## Screening crystals of four elements for a chosen Debye temperature

Our task is to find, among 13 crystals of four elements, a crystal with a Debye temperature of 529.78 K, within 10.00 K. Each candidate is calculated in turn with PET-OMat-S, using UPET 0.3.1.

The mean atomic mass of each candidate is known beforehand and is listed below.

```json
[
  {"candidate": "Fe2Ni2Pd3Pt (Amm2)", "mean atomic mass (u)": 93},
  {"candidate": "GaInSbP (R3m)", "mean atomic mass (u)": 84},
  {"candidate": "Al2Ga3As4P (Cm)", "mean atomic mass (u)": 59},
  {"candidate": "Ta2Nb4CN2 (C2)", "mean atomic mass (u)": 86},
  {"candidate": "PdPtTe2S2 (P2/m)", "mean atomic mass (u)": 103},
  {"candidate": "Li3Fe3PdO8 (R-3m)", "mean atomic mass (u)": 28},
  {"candidate": "ZrTaNb2Si8 (C222)", "mean atomic mass (u)": 57},
  {"candidate": "LiLaGeP2 (Pmmm)", "mean atomic mass (u)": 56},
  {"candidate": "K2LiFeH6 (P4/mmm)", "mean atomic mass (u)": 15},
  {"candidate": "NaLiIn2Se4 (C222_1)", "mean atomic mass (u)": 72},
  {"candidate": "VAlCoCu (P4mm)", "mean atomic mass (u)": 50},
  {"candidate": "VCoPt2Si4 (Pm)", "mean atomic mass (u)": 77},
  {"candidate": "GaBSbAs (R3m)", "mean atomic mass (u)": 69}
]
```

Since earlier results for crystals of four elements mostly pair a higher mean atomic mass with a lower Debye temperature, we can use the mean atomic mass to steer the search among these candidates.

Beginning with Al2Ga3As4P, we find a Debye temperature of 357.85 K. To raise the result, a candidate with a lower mean atomic mass is selected: Li3Fe3PdO8 (28 u), giving 508.59 K. A linear estimate from the last two results places the target near a mean atomic mass of 24 u. Among those left, K2LiFeH6 comes closest with 15 u, and the calculation gives 527.19 K. The search ends with K2LiFeH6, whose value of 527.19 K meets the target after three runs.